Among 9 crystals that contain zinc, one with a band gap of 1.5 eV is wanted, to within 0.1 eV. The band gap is obtained for each candidate in turn with HSE06, using VASP. All crystal structures were relaxed beforehand with PBE.

The table below gives the known mean atomic mass of each candidate.

\begin{tabular}{lrr}
\hline
candidate & structure & mean atomic mass (u) \\
\hline
MgZnCd6Se5S3 & Cm & 78.4 \\
Zn5Se3S2 & I-4m2 & 62.8 \\
ZnBi2O6 & Pmn2\_1 & 64.4 \\
Mg2ZnO3 & P-3m1 & 27.0 \\
Na2ZnO2 & P2\_1/c & 28.7 \\
Zn3CdSeS3 & Amm2 & 60.5 \\
Zn2TeSe & P3m1 & 84.3 \\
MgZnO2 & R3m & 30.4 \\
MgZn2Te2Se & P3m1 & 81.5 \\
\hline
\end{tabular}

Earlier results for crystals that contain zinc show that those with a higher mean atomic mass mostly have a smaller band gap. This trend, which holds for crystals that contain zinc, guides the choice of candidates.

The first calculation, for Na2ZnO2, yields 2.9 eV. Since the result exceeds the target, Zn3CdSeS3 is chosen next for its higher mean atomic mass of 60.5 u. Its value is 2.1 eV. The value is too high. A crystal with a higher mean atomic mass is taken next, MgZnCd6Se5S3 (78.4 u), and gives 1.8 eV. The result is above the target, which points to a crystal with a higher mean atomic mass. Zn2TeSe, whose mean atomic mass is 84.3 u, gives 1.4 eV. This crystal matches the target within the tolerance and is the one sought.